Screening crystals that contain zinc for a given mean nearest-neighbour distance

Using HSE06 in VASP 6.6.1, the mean nearest-neighbour distance is calculated for candidates from a set of 13 crystals that contain zinc, one after another, until one reaches 2.4877 Å within 0.0300 Å.

The mean atomic mass of each candidate is already known and is listed in the table below.

```
candidate,structure,mean atomic mass (u)
MgZnO2,Pmc2_1,30.42
Zn2GePbAs4,C2,88.78
Zn2InPN4,I-4,41.57
ZnIn2S4,P-42m,60.47
Na2ZnSnSe3S,Cm,62.38
ZnTe,wurtzite,96.49
Zn6Te5S,P31m,88.53
ZnGeSbP,I2_12_12_1,72.69
Mg4ZnCdO6,P-3m1,30.92
ZnAlSbTe,R3m,85.43
MgZn3Cd2S6,P31m,53.14
MgZnSe2,I-42d,61.91
ZnBeS2,Pmc2_1,34.63
```

Earlier results for crystals that contain zinc show that those with a higher mean atomic mass mostly have a larger mean nearest-neighbour distance. This guides the choice of candidates.

Starting with MgZn3Cd2S6, the search obtains a mean nearest-neighbour distance of 2.3918 Å. The value falls short of the target. The next choice is MgZnSe2, which has a higher mean atomic mass of 61.91 u, and the calculation gives 2.4990 Å. This crystal meets the target of 2.4877 Å within the tolerance, and the search ends after two runs.